The question was what biaxial strain in the (001) plane brings the strain normal to the plane of WMoSi4 (C2/m) to -1.07 %, give or take 0.10 %. I searched for the answer with PET-OMAD-S in UPET. Of all the settings, only -2, -1, +1 and +2 % are open to me for runs.

I began with -1 %, which gave 0.57 %.
The last result was too high, and since a crystal that is stretched in a plane usually gets thinner across it, +2 % was the sensible next setting. That run gave -1.02 %.
That falls within the tolerance, so I did not need further runs. It took two runs in all.